At which biaxial strain in the (001) plane does the density of SiO2 (rutile) reach 4.57 g/cm³, within 0.02 g/cm³? I answer this question with non-SCC DFTB calculations in DFTB+ 25.1. I can only run the calculation at the following settings: -1.5, 0, +1.5 and +3 %.

My first run is at 0 %. The result is 4.45 g/cm³. My result is too low at this point. Since stretching a crystal usually lowers its density, the next setting should be −1.5 %. It gives 4.57 g/cm³. That meets the tolerance, and the search is complete.